Identification of a crystal with a specified electron affinity among films with (010) faces

The search concerns which of 10 films with (010) faces has an electron affinity of 3.60 eV to within 0.08 eV. Candidates are evaluated one by one using HSE06 in VASP 6.6.1. Prior to these calculations, all structures were relaxed with PBEsol. Below, the candidates are given with the band gap known from earlier calculations.

```
candidate          crystal structure                    film  band gap (eV)
AlGa2Sb2As(010)                 Imm2                   8.5 Å          1.298
Sc2Ge2Te3Se2(010)                 Cm                   5.7 Å          1.879
Sc2Sb2Te5Se(010)                  Cm                   6.0 Å          0.937
CsHClF(010)                     Ima2                   3.4 Å          6.162
Ru2Te3S(010)                       –  13 Å, S at the surface          0.664
RuAs2(010)                      Pnnm                  12.3 Å          0.905
AgBiO2(010)                     C2/m                   3.5 Å          3.056
Ge3Te2S(010)                      Cm                   8.1 Å          1.137
Hg2SeS(010)                       Cm                  10.6 Å          1.468
GaCuSeS(010)                      Cc                   7.7 Å          2.420
```

For films with (010) faces, it is known from earlier results that the electron affinity is mostly smaller where the band gap is larger. This relation is applied when candidates are chosen. The search begins with Hg2SeS(010), for which an electron affinity of 4.52 eV is calculated. A larger band gap is sought next because the value is too high, and AgBiO2(010), with a band gap of 3.056 eV, gives 2.55 eV. The target is estimated at a band gap of about 2.210 eV by a straight line through the last two points, and GaCuSeS(010), with 2.420 eV, is the closest remaining choice. It gives 3.56 eV. The target of 3.60 eV is thus met by this crystal, and no further candidates were examined.